### Screening crystals that contain arsenic for a target minimum direct gap

Using HSEsol in VASP 6.6.1, candidates from 11 crystals that contain arsenic are calculated one after another to find a minimum direct gap of 1.604 eV, within 0.050 eV. Relaxation of the crystal structures had been done beforehand with PBE. For every candidate, the known mean atomic mass is given in the following table.

| candidate | mean atomic mass (u) |
|---|---|
| AlGa3As2P2 (Cm) | 56.0 |
| Ga3AlAs4 (P3m1) | 67.0 |
| Al2GaSbAs2 (P3m1) | 65.9 |
| Na4NbSbAs4 (I222) | 60.6 |
| AlGa5As5P (Pm) | 65.1 |
| Al12SbAs9P2 (Pm) | 49.2 |
| Al4SbAs2P (R3m) | 51.3 |
| Al3As2PO12 (C2) | 25.2 |
| Al4SbAsP2 (Pm) | 45.8 |
| Al2SbAs (P-4m2) | 62.7 |
| AlGaIn2As4 (Cm) | 78.3 |

Earlier results for crystals that contain arsenic show that those with a higher mean atomic mass mostly have a smaller minimum direct gap, and this guides the choice.

Starting with Al3As2PO12, the calculation gives 6.029 eV. Since the result is above the target, the next candidate has a higher mean atomic mass. The choice is Ga3AlAs4 (67.0 u), which gives 1.122 eV. A straight line through the last two results puts the target at a mean atomic mass of about 62.9 u. Of those left, Al2SbAs comes nearest (62.7 u), and it gives 1.788 eV. Linear estimation from the last two results suggests a mean atomic mass of about 63.9 u. With 65.1 u, AlGa5As5P is the nearest candidate left. It yields 1.350 eV. No remaining candidate has a mean atomic mass between 62.7 u and 65.1 u, which is where the results so far and the guiding rule put the wanted crystal. The search therefore ends without finding it. The nearest value was 1.788 eV, obtained for Al2SbAs.